We search among 13 crystals of two elements for one with a density of 2.64 g/cm³ within 0.20 g/cm³, computing one candidate at a time with PBE in VASP 6.6.1. The mean atomic mass is already known for every candidate. The table lists it:

| candidate | structure | mean atomic mass (u) |
|---|---|---|
| Bi3S2 | R-3m | 138.2 |
| CsSm3 | Pc | 146.0 |
| RuP2 | Pnnm | 54.3 |
| CsAl2 | cubic Laves | 62.3 |
| Sr3Ta | Cu3Au type | 111.0 |
| In2Ge | CdI2 type | 100.8 |
| VSi | zinc blende | 39.5 |
| Rb3Ir | Cu3Au type | 112.2 |
| NbI7 | Im-3m | 122.7 |
| Mo3Si | ReO3 type | 79.0 |
| Zn3Al | P-1 | 55.8 |
| AlN | C2 | 20.5 |
| Sr2C | antifluorite | 62.4 |

The choice follows a trend seen in earlier results for crystals of two elements. Those with a higher mean atomic mass mostly also have a higher density.

We begin with Bi3S2 and find 7.46 g/cm³. Since the result is too high, we go to a lower mean atomic mass: VSi, at 39.5 u, gives 3.10 g/cm³. The last two results define a line that meets the target at a mean atomic mass of roughly 29.1 u. We choose AlN, with 20.5 u, and get 2.12 g/cm³. The search ends here without a match. The results so far and the search rule place the wanted mean atomic mass between 20.5 u and 39.5 u, but none of the untried candidates falls in that range. The closest value comes from VSi, at 3.10 g/cm³.